The biaxial strain in the (001) plane is sought at which the density of CsRbO (half-Heusler) comes to 4.88 g/cm³ (tolerance 0.01 g/cm³). Method: PBEsol in VASP. Only the settings -1.5, -1, -0.5 and 0 % are available for runs.

At 0 %: 4.75 g/cm³. So far the value is too low, and stretching a crystal usually lowers its density. This points to -1 %, giving 4.84 g/cm³. The last two runs, joined by a straight line, point to about -1.44 %. At -1.5 %, the closest available, the result is 4.88 g/cm³. This lies within the tolerance. Done after three runs.